Search among oxygen vacancies for a target defect formation energy

Which of 12 oxygen vacancies has a defect formation energy of 4.82 eV, within 0.10 eV? Candidates are calculated one at a time with PBEsol in VASP.

Earlier calculations provide the maximum shift of a host atom for every candidate. The following table collects these values.

```
candidate   crystal structure                                                                                        defect  max. shift of a host atom (Å)
Li2MgMn3O8               R-3m                                           O vacancy (next to 1 Li and 3 Mn), cell of 27 atoms                           1.05
MgAlInO4                  R3m                                           O vacancy (next to 3 In and 1 Mg), cell of 27 atoms                           0.06
Sr2CaTa3O9             P4/mmm                                                     O vacancy (site 1 of 4), cell of 29 atoms                           0.16
Ca6HfO8                 Fm-3m                                                     O vacancy (6-fold site), cell of 29 atoms                           0.04
ScGa2InO6                P3m1                                                    O vacancy (next to 4 Ga), cell of 29 atoms                           0.35
K2TaNbO6               P4/mmm                                                    O vacancy (next to 2 Nb), cell of 29 atoms                           0.18
Y2TaNbO8                   C2                                                     O vacancy (site 3 of 4), cell of 23 atoms                           0.24
AlGaO3                     Cm                                                     O vacancy (site 4 of 6), cell of 29 atoms                           0.13
LuScSi2O7                  C2                                                     O vacancy (site 4 of 4), cell of 32 atoms                           0.21
Ba5SrO6                  C2/m                                           O vacancy (next to 4 Ba and 2 Sr), cell of 23 atoms                           0.14
IrMoO5                   Amm2  O vacancy (next to 1 Ir and 1 Mo), +1.2% biaxial strain in the (001) plane, cell of 27 atoms                           0.48
CaV2O6                   C2/m                                                     O vacancy (site 2 of 3), cell of 26 atoms                           0.31
```

For oxygen vacancies, earlier results link the maximum shift of a host atom to the defect formation energy. Those with a larger maximum shift of a host atom mostly have a lower defect formation energy. The search makes use of this trend.

For the O vacancy in AlGaO3, the first candidate, the defect formation energy is 6.44 eV. Too high a result calls for a larger maximum shift of a host atom. The candidate the O vacancy in IrMoO5, at 0.48 Å, gives 3.49 eV. From a straight line through the last two results, the target lies at a maximum shift of a host atom of about 0.32 Å. The next candidate is the O vacancy in CaV2O6, with 0.31 Å. Its result is 4.83 eV. The crystal therefore meets the target. No further candidates were examined.